## Screening crystals that contain zinc for a chosen mean nearest-neighbour distance

I look among 9 crystals that contain zinc for one with a mean nearest-neighbour distance of 2.47 Å, to within 0.03 Å. Each candidate is calculated in turn with r2SCAN in the unnamed plane-wave code.

The mean atomic mass of each candidate, known before the search:

| candidate | structure | mean atomic mass (u) |
|---|---|---|
| Zn4TeSe3 | Pm-3m | 78.3 |
| ZnPbSeS | P4/mmm | 95.9 |
| Zn3As2P4 | P-43m | 52.2 |
| Mg2ZnCd2Te5 | R3m | 97.7 |
| ZnSe | R3m | 72.2 |
| ZnNi3O4 | Pm-3n | 38.2 |
| Mg6Zn2GaN | P4/mmm | 36.0 |
| ZnGa3N4 | P-43m | 41.3 |
| Mg2ZnCdTe4 | Pm | 92.1 |

I go by a trend from earlier results for crystals that contain zinc: the ones with a higher mean atomic mass mostly also have a larger mean nearest-neighbour distance.

I begin with ZnGa3N4 and get 1.95 Å.

That is below the target. I move to a higher mean atomic mass and take Zn4TeSe3 (78.3 u), which gives 2.72 Å.

The linear estimate from the last two results is a mean atomic mass of roughly 66.3 u. The closest remaining candidate is ZnSe, at 72.2 u. Result: 2.45 Å.

The search ends with ZnSe at 2.45 Å, in three runs.